Among 10 crystals of space group P-3m1, I want one whose refractive index is 2.42, within 0.04. I run PBEsol in the unnamed code, one candidate after another.

The minimum direct gap of every candidate is already known from earlier calculations. I list them here.

| candidate | minimum direct gap (eV) |
|---|---|
| Ba3Zr2HfO9 | 3.44 |
| Y2Se3 | 1.51 |
| Ba3SeS2 | 2.06 |
| Cs3Bi2Br9 | 2.41 |
| Y2S3 | 1.92 |
| Ba3Zr2TiO9 | 2.75 |
| Mg3P2 | 1.76 |
| Ba3Ti2SnO9 | 2.65 |
| Y2O3 | 4.55 |
| CaMg2Sb2 | 1.38 |

Previous results for crystals of space group P-3m1 link minimum direct gap and refractive index. Those with a larger minimum direct gap mostly have a lower refractive index, and I choose on that basis.

Starting with Y2S3: 2.73.

That is above the target. Next is Ba3Ti2SnO9, with a larger minimum direct gap of 2.65 eV. Result: 2.39.

This is the crystal I was looking for.